This section describes how I searched 10 crystals that contain gallium for an effective hole mass of 0.587 mₑ (within 0.070 mₑ), computing the effective hole mass for each candidate in turn with mBJ in VASP 6.6.1. The structures used here are those obtained from an earlier relaxation with PBE. For reference, the candidates and their minimum direct gap, known from earlier calculations, are:

| candidate | minimum direct gap (eV) |
|---|---|
| AlGa2InSb4 (Pm) | 0.34 |
| GaInP2 (R3m) | 1.50 |
| GaBiO3 (P6_3/mmc) | 3.05 |
| VGaSi2O8 (I-4m2) | 1.96 |
| GaIn4N5 (R3m) | 0.73 |
| Al2GaIn2P5 (Cm) | 2.38 |
| Ga6P5N (C222) | 1.69 |
| Al2Ga2SnO8 (C2/m) | 4.52 |
| Al7GaN8 (P3m1) | 4.38 |
| Al2GaInN4 (Pm) | 2.58 |

I picked the next candidate using a trend seen in earlier results for crystals that contain gallium, where those with a larger minimum direct gap mostly also have a larger effective hole mass. The effective hole mass of VGaSi2O8, the first candidate, is 2.096 mₑ. Since the result exceeds the target, the next candidate has a smaller minimum direct gap. I took AlGa2InSb4 (0.34 eV) and obtained 0.087 mₑ. From a linear estimate based on the last two results, the target corresponds to a minimum direct gap near 0.74 eV. The closest remaining candidate is GaIn4N5, with 0.73 eV. Its result is 0.262 mₑ. The last two results, joined by a straight line, point to a minimum direct gap of about 1.45 eV. Among those left, GaInP2 is closest, at 1.50 eV. It yields 0.272 mₑ. To raise the result, I turned to Ga6P5N, which has a larger minimum direct gap of 1.69 eV. Its result is 0.327 mₑ. I stopped the search at this point. The results and the search rule put the wanted minimum direct gap between 1.69 eV and 1.96 eV, but no untried candidate lies in this interval. Of the crystals I computed, Ga6P5N came closest, at 0.327 mₑ.